# Searching among crystals of three elements for a crystal with a target Debye temperature

Out of 10 crystals of three elements we seek one whose Debye temperature is 216 K to within 20 K, computing the Debye temperature for one candidate at a time with PBEsol in the unnamed code. The table gives the known mean atomic mass of all candidates.

```
candidate  structure  mean atomic mass (u)
MgNi2Te3      P6_322                    87
LuB2C2        P4/mbm                    44
SiGe6Sn5        P31m                    88
TaVC2         P4/mmm                    64
TiAlCo2       P4/mmm                    48
Co2SnPb3        Fmm2                   143
Cr2Pd3Pt5         Pm                   140
Y3ScO          Pm-3m                    66
Be5CdTe6        P31m                    77
TaMoSi          Fmmm                   102
```

Among crystals of three elements, a higher mean atomic mass has mostly gone together with a lower Debye temperature in earlier results. The search uses this as a guide.

The first candidate is LuB2C2, with a Debye temperature of 641 K.

The result lies above the target, which points to a higher mean atomic mass. The next candidate is Cr2Pd3Pt5, with 140 u, and it gives 319 K.

Because the last result exceeds the target, Co2SnPb3 is taken next for its higher mean atomic mass of 143 u. Its result is 228 K.

That is within the tolerance, so this is the crystal the search was meant to find.